Question: which of 10 crystals of three elements has a band gap of 2.36 eV, within 0.10 eV? The band gap is calculated with PBE in CP2K, one candidate at a time. Geometries were not relaxed here. They were taken from a relaxation with LDA.

The mean atomic mass of each candidate is already known:

```
candidate  structure  mean atomic mass (u)
Hf3Ta2Ga3   P6_3/mcm                   138
Al3GaO6           R3                    25
HfTiO4       P-42_1m                    48
SrTiO3        I4/mcm                    37
Sc2SeS2        I-4m2                    47
ZrZnIr4        F-43m                   154
In4As3N          R3m                    87
Hf3Nb2Ga3   P6_3/mcm                   116
Ga2InAs3        Imm2                    80
Ta6CN2          P312                   125
```

For crystals of three elements, earlier results indicate that the band gap is mostly smaller where the mean atomic mass is higher. The search uses this to decide which candidate to try. The search starts with ZrZnIr4. The result is 0.00 eV. This is too low. The next candidate is In4As3N, whose mean atomic mass is lower, at 87 u. It gives 0.00 eV. The result is below the target. Al3GaO6 has a lower mean atomic mass (25 u) and is tried next. It gives 5.09 eV. A straight line through the last two points meets the target near a mean atomic mass of 58 u. Among those left, HfTiO4 is nearest with 48 u. Its result is 2.39 eV. This is the one that was looked for, with the target of 2.36 eV met.